Sought: the strain along [001] under uniaxial stress at which the transverse strain of SiO2 (I-42d) reaches 0.31 %, within 0.06 %. This is answered by calculations with PBEsol in VASP. No settings other than -2, -1, +1 and +2 % are available for runs.

First, −2 % is tried, giving 0.62 %. The value so far is too high. Since a crystal that is stretched in one direction usually shrinks across it, +1 % was run next. It gave −0.32 %. A linear estimate from the last two runs puts the target near −1.0 %. The closest setting available is −1 %, which gives 0.32 %. With this, the target of 0.31 % is matched within the tolerance. The search ends here.